Using r2SCAN in VASP, we searched for the pressure at which the mean nearest-neighbour distance of Cu2O (Pn-3m) equalled 1.827 Å within 0.003 Å. Only 0, 4, 8 and 16 GPa were open to calculation, so the answer had to be chosen from among these values.

At 0 GPa, the first calculation gave 1.843 Å. At this stage the value was too high. It is known that pressure usually brings the atoms closer together. The search therefore continued with 8 GPa, and the result was 1.810 Å. Treating the last two results as lying on a straight line gave an estimate of about 3.9 GPa, so the next run was made at 4 GPa, yielding 1.826 Å. This fell within the tolerance, so the search was complete after three runs.